Suppose a density of 10.620 g/cm³ is required, within 0.200 g/cm³. Which of 9 crystals that contain copper provides it? We calculate candidates one at a time, using VASP 6.6.1 with PBEsol. For every candidate, the mean atomic mass is known in advance:

| candidate | mean atomic mass (u) |
|---|---|
| CuMoN2 (P6_3/mmc) | 46.88 |
| HfZnCu2S4 (I-4) | 62.40 |
| Cu2AgRh (P3m1) | 84.47 |
| TiCu2Pd (P4/mmm) | 70.34 |
| CuSO4 (Pnma) | 26.60 |
| Sr2CuAuO4 (C2/m) | 62.47 |
| AlInCu2O4 (Imm2) | 41.61 |
| KVCuN2 (P-4m2) | 36.32 |
| HfTlCu3Se4 (P-43m) | 98.82 |

Among crystals that contain copper, earlier results show that the density is mostly higher where the mean atomic mass is higher. This rule guides the search.

1. The first candidate is CuMoN2, whose density comes out as 8.169 g/cm³.
2. As the value falls short of the target, the next candidate should have a higher mean atomic mass. This is TiCu2Pd, at 70.34 u, which gives 8.712 g/cm³.
3. Too low, then. Next is Cu2AgRh, whose mean atomic mass of 84.47 u is higher, and it yields 10.482 g/cm³.

Here we have found the crystal in question, and no further run is needed.